At which strain along [110] under uniaxial stress does the volume per atom of Sr2ZrTiO6 (I4/m) reach 13.01 Å³, within 0.01 Å³? We answer this with calculations using rigid-ion Morse in LAMMPS. We can only run the calculations at the following settings: -2.25, -1.5, -0.75 and 0 %. Values in between are not available.

At 0 %, the first calculation gives 13.10 Å³. Our result is too high, so we need to move the setting. We know that stretching a crystal usually gives it more volume. That points us to -1.5 %, which gives 13.01 Å³. Good, that lies within the tolerance of the target value. The search ends here.